Using Quantum ESPRESSO 7.5 with PBEsol, runs at several values of the thickness of a film with (010) faces are made until the mean nearest-neighbour distance of HfTi3N2 (Amm2) is within 0.002 Å of 2.050 Å. Runs are available only at the following settings: 3.5, 7, 10.4 and 13.9 Å.

The first run, at 10.4 Å, gives 2.064 Å. The value is above the target, and a single run cannot tell the direction. A second run at 13.9 Å gives 2.070 Å. The step went in the wrong direction, so the search turns around to 7 Å, which gives 2.051 Å. That is within the tolerance of the target, so the search ends after three runs in total.